Here is our question. At which biaxial strain in the (111) plane does the strain normal to the plane of InSb (zinc blende) reach -0.60 %, within 0.10 %? We answer it with PBEsol calculations in Quantum ESPRESSO. Keep in mind that only a few settings are available. They are -2, -1, +1 and +2 %.

Our starting point is -1 %. There the calculation gives 0.65 %.

The current value is too high. Here the physics helps, since a crystal that is stretched in a plane usually gets thinner across it. The next setting is therefore +1 %. It gives -0.66 %.

We have hit the target within the tolerance. The search is over.